The aim here is to find the share of S replaced by Se at which the mean nearest-neighbour distance of NaCu4S4 (P-3m1) reaches 2.326 Å, within 0.008 Å. The calculations use r2SCAN in VASP 6.6.1. The settings available for the runs were 0, 25, 50, 75 and 100 %, and no others.

The first run, at 75 %, gives 2.404 Å. That is too high, and one run does not tell us which way to go, so a second run follows at 50 %. It gives 2.361 Å. From the last two runs, a linear estimate gives about 30 %. We take the nearest available setting, 25 %, and obtain 2.331 Å. With this result inside the tolerance, we can stop the search.